Aim: a crystal among 8 films with (100) faces with an ionisation energy of 5.9 eV, within 0.1 eV. Method: PBEsol in VASP, one candidate at a time. For each candidate the mean nearest-neighbour distance is available from earlier calculations and is listed here.

| candidate | crystal structure | film | mean nearest-neighbour distance (Å) |
|---|---|---|---|
| Ga2InSbP2(100) | I-4m2 | 8.2 Å | 2.44 |
| Ag2GeS3(100) | Cmc2_1 | 17.5 Å | 2.30 |
| LaNbSi2O8(100) | I-4m2 | 10.3 Å | 1.73 |
| Al4GaP5(100) | Imm2 | 3.9 Å | 2.29 |
| In5As4P(100) | I-4m2 | 6.4 Å | 2.60 |
| Ga2AsP(100) | Pmn2_1 | 3.9 Å | 2.32 |
| LiNiO2(100) | C2/m | 4.7 Å | 1.83 |
| TiGeO4(100) | Cmmm | 9.6 Å | 1.86 |

In earlier results for films with (100) faces, the ones with a larger mean nearest-neighbour distance have mostly shown a lower ionisation energy. This guides which candidate I try next. I begin with In5As4P(100) and obtain an ionisation energy of 4.9 eV. The value is below the target. I move to Al4GaP5(100), whose mean nearest-neighbour distance is smaller (2.29 Å), and obtain 5.9 eV. This crystal is the one I was looking for, so the search ends here.